**Which of the crystals that contain aluminium comes closest to the wanted band gap**

Which of 11 crystals that contain aluminium has a band gap of 1.50 eV, within 0.09 eV? The band gap is calculated with PBE in GPAW, one candidate at a time.

The table lists the mean nearest-neighbour distance of each candidate, taken from earlier calculations.

```
candidate      structure  mean nearest-neighbour distance (Å)
AlGaIn2Sb4         P-42m                                 2.75
AlCu2Pt             Cmmm                                 2.59
ScAl3O6            P-3m1                                 1.91
ScAl2InN4           Ama2                                 1.96
AlGaS3               R3c                                 2.41
InAlN2            Pna2_1                                 1.97
AlCoAg              P3m1                                 2.56
AlCuSn              Fmmm                                 2.72
Al3In3SbAs2P3       P31m                                 2.53
Ti3Nb3Al2C4        P-3m1                                 2.27
AlInCu2O4          P-31m                                 1.93
```

Among crystals that contain aluminium, a larger mean nearest-neighbour distance has mostly gone with a smaller band gap in earlier results. The choice of candidates follows this. Starting with AlGaS3, the result is 1.39 eV. This is too low, so a crystal with a smaller mean nearest-neighbour distance is next: Ti3Nb3Al2C4, with 2.27 Å. It gives 0.00 eV. The rule of thumb fails for Ti3Nb3Al2C4, whose result moved away from the target. The mean nearest-neighbour distance is therefore only a partial guide, and the search continues. A value below the target calls for a smaller mean nearest-neighbour distance. The choice is ScAl3O6, whose mean nearest-neighbour distance is 1.91 Å, and its result is 4.09 eV. A value above the target calls for a larger mean nearest-neighbour distance. The choice is InAlN2, whose mean nearest-neighbour distance is 1.97 Å, and its result is 1.52 eV. The search is complete. This crystal is the one that was looked for.